### Determination of the biaxial strain in the (0001) plane that gives MgZn3O4 (P3m1) a specified in-plane stress

The question considered here is the biaxial strain in the (0001) plane at which MgZn3O4 (P3m1) attains an in-plane stress of 1.04 GPa, with a tolerance of 0.20 GPa. Calculations with LDA, carried out in SIESTA, are used to answer it. Calculations are available only at -1, -0.5, +0.5 and +1 %.

The search begins at -1 %, where the result is -2.20 GPa. Because more stretching needs more tensile stress, a value that is too low points to -0.5 % as the next setting. This run gives -1.06 GPa. On a linear estimate from the last two points, the target would be met at about +0.42 %. A run at +0.5 %, the nearest setting available, gives 1.02 GPa. This satisfies the tolerance. The search therefore ends, having required three runs in total.